### Adjusting the pressure to reach a target effective hole mass in NaCNO (R3m)

At which pressure does the effective hole mass of NaCNO (R3m) reach 1.95 mₑ? We allow a tolerance of 0.02 mₑ and find the answer with r2SCAN calculations in VASP 6.6.1. Only the following settings are open to us for calculations: 0, 2.5, 5 and 7.5 GPa. Any answer must come from one of these.

The search starts at 0 GPa, where the result is 2.33 mₑ. A value that is too high at an extreme setting narrows the search a good deal: only the settings on one side are left. Following this, we move on to 2.5 GPa. The calculation gives 2.11 mₑ. A linear estimate from the last two runs puts the target at about 4.3 GPa. The nearest setting we can use is 5 GPa, which gives 1.96 mₑ. This is within the tolerance, so we stop. In total the search needed three runs.

It helps to see all the runs side by side, so they are summarized below in the order in which they were done.

```
pressure (GPa),hole mass (mₑ)
0,2.33
2.5,2.11
5,1.96
```